Finding the share of K replaced by Rb at which K2HgO2 (I4/mmm) reaches a target mean nearest-neighbour distance

This search varies the share of K replaced by Rb for K2HgO2 (I4/mmm) until its mean nearest-neighbour distance comes within 0.0020 Å of 2.2733 Å. Each run uses PBEsol in VASP 6.6.1. Runs are possible only at 0, 25, 50, 75 and 100 %.

The first try uses 50 % and yields 2.2622 Å.
The result falls short of the target. With one run the direction is unknown, so the next run uses 0 %, which gives 2.2394 Å.
The last two runs, joined by a straight line, point to about 74 %. The next run, at 75 %, the nearest available setting, gives 2.2745 Å.
This meets the target of 2.2733 Å within the tolerance, and the search stops.

Here are the runs, listed in the order in which they were carried out.

```json
[
  {"share replaced (%)": 50, "mean nearest-neighbour distance (Å)": 2.2622},
  {"share replaced (%)": 0, "mean nearest-neighbour distance (Å)": 2.2394},
  {"share replaced (%)": 75, "mean nearest-neighbour distance (Å)": 2.2745}
]
```